Target: an effective electron mass of 1.60 mₑ, within 0.06 mₑ, among 10 crystals of space group I-4. Each candidate is calculated separately with PBE in CP2K 2026.2. Values of the band gap from earlier calculations are given for each candidate in the table below.

```
candidate   band gap (eV)
CrAgMoBiO8          1.353
Zn2WMoO8            2.679
GaInHgTe4           0.700
ZnHgSiS4            1.728
ZnHgSiSe4           1.246
La4ZnHgSe8          1.496
SrHfTiPbO6          2.507
BaCaHfSnO6          3.465
Zr2SiGeO8           3.883
ZnHgSiTe4           1.225
```

Earlier results for crystals of space group I-4 show that those with a larger band gap mostly have a larger effective electron mass. This guides the choice of candidates. The search begins with La4ZnHgSe8, for which the calculated effective electron mass is 0.35 mₑ. The value is below the target. The next candidate, BaCaHfSnO6, has a larger band gap (3.465 eV) and gives 0.40 mₑ. Too low. Moving to a larger band gap, Zr2SiGeO8 (3.883 eV) is calculated next and gives 1.60 mₑ. With a deviation from 1.60 mₑ inside the tolerance, this crystal is the one sought.